Finding the pressure that gives Mg5PbSe3S3 (Cm) the wanted minimum direct gap

The question is simple to state: what pressure gives Mg5PbSe3S3 (Cm) a minimum direct gap of 3.11 eV, to within 0.02 eV? Calculations with HSE06@PBE in GPAW provide the answer. All structures come from an earlier relaxation with r2SCAN. The settings at which I am able to carry out runs are 0, 2, 4 and 8 GPa.

I start with a run at 2 GPa and obtain 3.16 eV. The value is too high. With only one run I cannot tell in which direction to move, so I try 4 GPa next and obtain 3.10 eV. This result lies within the tolerance of the target value, so no further run is needed.